For Zr4Se3S5 (single layer), the biaxial strain in its plane giving a mean nearest-neighbour distance of 2.5984 Å, within 0.0010 Å, is located through PBEsol calculations in VASP. The available settings are limited to 0, +0.8, +1.6 and +3.2 %. No other values can be run.

The first run, at 0 %, gives 2.5756 Å. The current value is too low, and stretching a crystal usually moves its atoms apart. The search therefore moves to +0.8 %. The result there is 2.5813 Å.

The last two runs, joined by a straight line, meet the target at roughly +3.20 %. The next run is at +3.2 %: 2.5989 Å. With this result inside the tolerance, the search ends. It took three runs.